# Adjustment of the share of Se replaced by Te to reach a chosen lattice parameter b for GeSnSe4 (single layer)

At what share of Se replaced by Te does the lattice parameter b of GeSnSe4 (single layer) reach 6.60 Å, to within 0.02 Å? This is answered with a series of PBEsol calculations in VASP. Only the settings 0, 12.5, 62.5, 75 and 100 % are available for runs in this workflow.

We start at 12.5 %, which gives 6.49 Å. Too low. A single run cannot indicate the direction of change, so we try 75 % next, which gives 6.69 Å. A straight line through the last two runs reaches the target at about 47 %. The nearest available setting is 62.5 %, which gives 6.61 Å. This meets the target of 6.60 Å within the tolerance, which concludes the search.